# Picking a crystal by Young's modulus among crystals of space group Fd-3m

Among 10 crystals of space group Fd-3m, I looked for one with a Young's modulus of 236 GPa, give or take 6 GPa. Each candidate was calculated separately with r2SCAN in VASP 6.6.1.

From earlier calculations we already know the volume per atom of every candidate:

```
candidate,volume per atom (Å³)
ZrS2,23.830
MnO2,10.849
TiS2,19.670
TaW,16.820
Nb,18.695
SnTe2,33.684
NbW,16.769
WS2,17.605
Co,11.243
HfS2,22.952
```

Among crystals of space group Fd-3m, the earlier data show volume per atom and Young's modulus mostly moving in opposite directions: a larger volume per atom usually means a lower Young's modulus. The choice of candidates follows that.

The first calculation is for NbW. It gives 200 GPa. The value falls short, so the search moves to a smaller volume per atom. Co, with 11.243 Å³, comes out at 234 GPa. This one meets the target of 236 GPa, so the search ends here after two runs.